To find which of 10 crystals of space group P3m1 reaches a band gap of 1.63 eV to within 0.07 eV, candidates were calculated in turn using r2SCAN as implemented in Quantum ESPRESSO. All calculations start from geometries that had been relaxed with PBE. The mean atomic mass of each candidate is already known and is listed in the following table.

```
candidate  mean atomic mass (u)
Al2CS                     24.51
CuScO2                    35.12
Ta3Mo3C4                  87.87
NbWMoC3                   68.12
TiCoNiSi6                 37.11
Ti3WCN3                   47.68
MnCoPt                   102.98
ZnHgS2                    82.52
Li4S3O                    17.49
CdZnS2                    60.48
```

The choice was guided by earlier results for crystals of space group P3m1, in which a higher mean atomic mass usually accompanied a smaller band gap.

The initial candidate, MnCoPt, has a calculated band gap of 0.00 eV. Too low a value calls for a lower mean atomic mass, so Ti3WCN3, with 47.68 u, follows and gives 0.00 eV. Since the value falls short of the target, the next candidate is Al2CS, whose mean atomic mass is lower at 24.51 u. Its result is 2.06 eV. From the last two results, a linear estimate points to a mean atomic mass of about 29.35 u. Among the crystals not yet calculated, CuScO2 lies nearest, at 35.12 u, and gives 1.67 eV. This crystal is therefore the one that was sought, and the search ended there.